**Exercise: the biaxial strain in the (0001) plane that gives AlGa3O6 (R3) a chosen minimum direct gap**

At what biaxial strain in the (0001) plane is the minimum direct gap of AlGa3O6 (R3) equal to 2.81 eV, within 0.03 eV? We answer with PBE runs in VASP. The search is restricted to -2, -1, 0, +1 and +2 %, since no other settings can be run.

At 0 %, the first run gives 3.21 eV. The value is above the target, but one point gives no direction. A second run at -2 % gives 3.44 eV. Moving this way made things worse. A run at +1 %, on the other side, gives 3.05 eV. Drawing a straight line through the last two points puts the target near +2.8 %. We run the nearest setting, +2 %, and get 2.80 eV. This matches 2.81 eV within the tolerance, which ends the search.